At which biaxial strain in the (11-20) plane does the mean nearest-neighbour distance of WMoN2 (P3m1) come to 2.0221 Å, within 0.0020 Å? This is answered by SevenNet-0 calculations carried out in SevenNet 0.13.0. Calculations can be carried out only at -0.75, 0, +0.75 and +1.5 %.

Starting at 0 %, the result is 1.9903 Å.

It is known that stretching a crystal usually moves its atoms apart. With the current value too low, +1.5 % was therefore chosen next, and 2.0218 Å was obtained.

This result lies within the tolerance of the target value, so no further runs were made.